The aim here is to find the pressure that gives CdS (zinc blende) a volume per atom of 24.43 Å³, within 0.04 Å³. I ran the calculations with Stillinger-Weber in LAMMPS 22 Jul 2025. The settings are limited to 0, 0.5, 1 and 2 GPa, so any run has to use one of them.

The first run, at 0 GPa, gave 24.83 Å³.

The current value is too high. Pressure lowers the volume per atom, so I chose 1 GPa as the next setting. It gave 24.44 Å³.

Since this lies within the tolerance, no further runs were needed. The search took two runs in total.